The question is this. At which biaxial strain in the (010) plane does the mean nearest-neighbour distance of Si3GeO8 (Cmmm) reach 1.849 Å, within 0.002 Å? We answer it with calculations using rigid-ion Morse in LAMMPS. Only a fixed set of settings can be run: -3, -1.5, 0, +1.5 and +3 %.

The first run, at −3 %, gives 1.783 Å. Here the result is too low. Since stretching a crystal usually moves its atoms apart, we can tell where to look rather than guess. The next run uses 0 %, and it yields 1.827 Å.

Drawing a straight line through the last two results, we expect the target near +1.5 %. We run at +1.5 %, the closest setting available, and obtain 1.844 Å. That step brought us closer but did not reach the target. We go on to +3 % and obtain 1.848 Å. We are now within the tolerance, and the search is complete.